The task is to find, among 11 crystals of three elements, one with a maximum zone-centre phonon frequency without LO shift of 310.3 cm⁻¹, within 10.0 cm⁻¹. Candidates are calculated one after another with PET-OMat-S in UPET 0.3.1. Each candidate is listed with its mean atomic mass, which is known beforehand.

```
candidate	mean atomic mass (u)
InCuTe2 (I-42d)	108.39
Ti4CS (I-4m2)	39.26
ZnGa4Ni (C2/m)	67.16
Zn3HgSe4 (P-4m2)	89.08
Fe2CoPt (Pmmm)	91.43
CdCuO2 (P4/mmm)	51.99
Ni4PdSi10 (Immm)	41.47
PtIr3Si4 (P4mm)	110.51
TiNbMo2 (Cmmm)	83.17
Ti3SiGe4 (P-43m)	57.78
Co3NiPt4 (Im-3m)	126.98
```

The choice is guided by earlier results for crystals of three elements, in which a higher mean atomic mass mostly goes with a lower maximum zone-centre phonon frequency without LO shift.

First, Fe2CoPt is calculated, with a result of 230.7 cm⁻¹.

The result is too low. Going to a lower mean atomic mass leads us to TiNbMo2 (mean atomic mass 83.17 u), with a result of 222.3 cm⁻¹.

TiNbMo2 does not follow the rule of thumb, since its result lies further from the target. So the mean atomic mass is not all that counts, and the search continues. Because the last result is too low, the next choice is Ti3SiGe4, a crystal with a lower mean atomic mass (57.78 u). It gives 308.8 cm⁻¹.

This crystal meets the target within the tolerance, and no further candidates need to be checked.